This example shows how to search for the share of As replaced by P that brings the lattice parameter a of CoNiAs2 (Pmma) to 5.000 Å, within 0.005 Å. Each run is a PBE calculation in VASP. Each calculation has to use one of the settings listed here: 0, 25, 50, 75 and 100 %.

We begin at 100 %, which gives 4.877 Å.

As the first run was made at an end of the range and fell short, there is just one direction left to explore. Trying 75 % gives 4.931 Å.

A straight line through the last two runs reaches the target at about 43 %. The nearest setting available is 50 %, which gives 4.991 Å.

Since the last step did not go far enough, we carry on in the same direction to 0 % and obtain 5.018 Å.

If we draw a straight line through the last two results, it meets the target at roughly 33 %. We therefore run at 25 %, the closest available setting, and get 5.003 Å.

The result is close enough to the target value of 5.000 Å, so no further runs are needed.